The study seeks the pressure at which Nb (bcc) has a mean nearest-neighbour distance of 2.79 Å, within 0.01 Å. We run PBE in Quantum ESPRESSO to find it. Runs are available at 0, 4, 8 and 16 GPa and at no other setting.

The search begins at 8 GPa, which gives 2.83 Å.

With the value too high, the study turns to the side that the physics favours, because pressure usually brings the atoms closer together. It runs 16 GPa and obtains 2.79 Å. The value is close enough to the target, so the search concludes after two runs.